The question is at which strain along [11-20] under uniaxial stress the mean nearest-neighbour distance of NiAgO2 (R-3m) reaches 1.9911 Å, within 0.0010 Å. I answered it with PET-OMat-S calculations in UPET 0.3.1. The settings available are -2.4, -1.6, -0.8 and 0 %. No other values can be run.

The run at -1.6 % is the starting point, and it yields 2.0003 Å. At this point the result is too high. The physics helps here: stretching a crystal usually moves its atoms apart. So -2.4 % is the sensible next step, and it returns 1.9911 Å. That is within the tolerance, so the search stops here.